Target: an ionisation energy of 7.463 eV, within 0.200 eV, among 16 films with (0001) faces that contain oxygen. Each candidate is calculated separately with PBEsol in GPAW. For each candidate, the band gap from earlier calculations is as follows.

| candidate | crystal structure | film | band gap (eV) |
|---|---|---|---|
| Mg2Pt3O8(0001) | R-3m | 9.7 Å | 1.726 |
| AlCoO3(0001) | R-3 | 17.1 Å | 0.675 |
| C5S2O8(0001) | – | 8 Å, S at the surface | 2.441 |
| Si5S2O8(0001) | – | 9 Å, S at the surface | 2.900 |
| YOF(0001) | R-3m | 6.3 Å | 4.797 |
| CaSnO3(0001) | R-3 | 10.2 Å | 3.042 |
| Al8In2O15(0001) | – | 11 Å, In at the surface | 2.101 |
| Ga2O3(0001) | R-3c | 6.7 Å | 3.143 |
| Bi2O3(0001) | R-3c | 4.6 Å | 1.797 |
| Y2Al8O15(0001) | – | 11 Å, Y at the surface | 0.666 |
| ScInO3(0001) | R-3 | 14.3 Å | 2.943 |
| CO2(0001) | – | 8 Å, O at the surface | 5.373 |
| Si5Se2O8(0001) | – | 9 Å, Se at the surface | 2.380 |
| SiO2(0001) | – | 7 Å, O at the surface | 3.657 |
| Lu2O3(0001) | P-3m1 | 5.7 Å | 3.273 |
| Rh2O3(0001) | R-3c | 6.9 Å | 0.273 |

Among films with (0001) faces that contain oxygen, a larger band gap mostly goes with a higher ionisation energy, according to earlier results. The choice of the next candidate follows this trend. The search begins with CO2(0001), for which the calculated ionisation energy is 9.197 eV. Above target, so the next choice is SiO2(0001), with a smaller band gap of 3.657 eV. It yields 8.536 eV. By a linear estimate, the target corresponds to a band gap of roughly 0.871 eV. Of those left, AlCoO3(0001), at 0.675 eV, is the closest and yields 5.839 eV. A straight line through the previous two results gives a band gap of about 2.471 eV for the target. Next is C5S2O8(0001) (2.441 eV), the nearest remaining, with 6.085 eV. Below target, so the next choice is Ga2O3(0001), with a larger band gap of 3.143 eV. It yields 7.384 eV. With a deviation from 7.463 eV inside the tolerance, this crystal is the one sought.